Biaxial strain in the (10-10) plane as a control on the volume per atom of Ni4Si3Ge (R3)

The question here concerns Ni4Si3Ge (R3): for what biaxial strain in the (10-10) plane is its volume per atom equal to 11.84 Å³, within 0.03 Å³? I address it with PBE, as implemented in VASP 6.6.1. The available data are limited to the settings -3, -1.5, 0, +1.5 and +3 %.

A first calculation at +1.5 % yields 12.15 Å³. The value so far is too high. Since stretching a crystal usually gives it more volume, I move to 0 %, which gives 11.98 Å³.

On a linear estimate from the last two runs, the target lies at about -1.2 %. The next run was therefore at -1.5 %, which is as close as the settings allow, and it gives 11.83 Å³. The result falls within the tolerance, and three runs were enough to reach it.